Among 14 sheets that contain sulfur, one is sought whose ionisation energy equals 6.40 eV within 0.04 eV. The candidates are calculated one after the other with PBE0@PBE in GPAW. The crystal structures had been relaxed with PBE+D3(BJ) before these calculations.

Earlier calculations provide the band gap for every candidate, as shown below.

| candidate | form | band gap (eV) |
|---|---|---|
| ZrHfS4 | 3 layers | 2.596 |
| HfPtS4 | 2 layers | 2.250 |
| ZrHf2Se4S2 | single layer | 2.037 |
| Zr2Se3S | single layer | 1.956 |
| SnSeS | single layer | 2.324 |
| HfS2 | 4 layers | 2.642 |
| Hf3Se2S4 | 2 layers | 2.174 |
| Bi4Te2Se3S | single layer | 1.860 |
| PtSnSe2S2 | 2 layers | 2.194 |
| ZrHf3Se4S4 | single layer | 2.211 |
| GeSnS4 | 3 layers | 2.305 |
| SnS2 | 5 layers | 2.892 |
| Hf2Se3S | 2 layers | 1.921 |
| In3Se2S | single layer | 3.075 |

Since earlier results for sheets that contain sulfur show that a larger band gap mostly accompanies a higher ionisation energy, this relation serves as a guide in choosing among the candidates.

1. The first crystal calculated is Zr2Se3S, with a result of 6.48 eV.
2. The value is too high. Taking Bi4Te2Se3S next, whose band gap is 1.860 eV and thus smaller, gives 6.18 eV.
3. The last two results, joined by a straight line, point to a band gap of about 1.930 eV. The nearest candidate left is Hf2Se3S (1.921 eV), which gives 6.38 eV.

The search is thus complete: this crystal meets the requirement within the tolerance.